## Searching crystals of space group P4/mmm that contain nickel for a target Fermi velocity

Which of these 11 crystals of space group P4/mmm that contain nickel has a Fermi velocity of 5.78 ×10⁵ m/s, within 0.07 ×10⁵ m/s? The Fermi velocity is calculated for one candidate at a time with LAK in VASP. The geometries used here had been relaxed with PBE first.

The candidates and their known mean atomic mass are as follows.

```
candidate  mean atomic mass (u)
FeCo2Ni                      58
Al2NiRh                      54
Mn2FeNi                      56
FeNiAu2                     127
Ni2SiGe                      55
FeNiPt2                     126
NiRu                         80
BeFeNi2                      46
FeNiIr2                     125
NiPd                         83
NiPt                        127
```

For crystals of space group P4/mmm that contain nickel, the mean atomic mass and the Fermi velocity have mostly moved in opposite directions in earlier results. So we pick candidates with that in mind. The search opens with Ni2SiGe, whose Fermi velocity is 4.99 ×10⁵ m/s. Since the result is too low, we turn to BeFeNi2, which has a lower mean atomic mass (46 u). It gives 5.82 ×10⁵ m/s. This is the one. No further candidates are needed.